Finding the pressure that gives ZrH2 (I4/mmm) the wanted lattice parameter a

Goal: the pressure that brings the lattice parameter a of ZrH2 (I4/mmm) to 3.487 Å, within 0.003 Å. Each run is a calculation with PBEsol in Quantum ESPRESSO. The calculations can be set up at 0, 5, 10 and 15 GPa, and at no other settings.

First run: at 0 GPa, the value is 3.515 Å.

The value so far is too high. Since pressure usually shortens the lattice parameters, the next run moves to 5 GPa, which gives 3.489 Å.

The result is within the tolerance, so no further runs are needed. The search took two runs in total.